The aim was to find which of 12 crystals that contain nitrogen had an estimated Vickers hardness of 22 GPa, within 1 GPa. The estimated Vickers hardness was calculated for one candidate at a time with CHGNet 0.3.0 in the chgnet package. The candidates, with their bulk modulus from earlier calculations, were as follows.

```
candidate        bulk modulus (GPa)
GaIn3N4 (R3m)                107.31
InAlN2 (Pmn2_1)              151.01
GaN (wurtzite)               231.52
Ga4As3N (P-43m)               41.46
Si3N4 (I-43d)                223.04
Si3N4 (P6_3/m)               191.95
GaInN2 (P3m1)                126.64
InAlN2 (P3m1)                163.04
AlIn3N4 (R3m)                118.28
AlN (wurtzite)               216.48
Si3N4 (Fd-3m)                244.84
AlGaIn2N4 (Pm)               137.94
```

Among crystals that contain nitrogen, earlier results had shown that the estimated Vickers hardness was mostly higher where the bulk modulus was higher. The candidates were picked with this in mind. The first candidate was GaIn3N4, with an estimated Vickers hardness of 4 GPa. This was too low, so a crystal with a higher bulk modulus came next: Si3N4 (Fd-3m), whose bulk modulus was 244.84 GPa. It gave 22 GPa. This crystal met the target within the tolerance, so the search ended here.